Adjusting the biaxial strain in the (0001) plane to give VMoN2 (P-6m2) a chosen mean nearest-neighbour distance

For VMoN2 (P-6m2), the task is to find the biaxial strain in the (0001) plane at which the mean nearest-neighbour distance comes to 2.102 Å, give or take 0.001 Å. The runs were done with PBE in VASP. Keep in mind that we can only run the calculations at -1, 0, +1 and +2 %, so the answer has to be one of those settings.

A first run at +1 % gives 2.119 Å.

The current result is too high, and stretching a crystal usually moves its atoms apart. Putting those two together, the next setting to try was -1 %. It gave 2.102 Å.

That is within the tolerance, so the search stops here.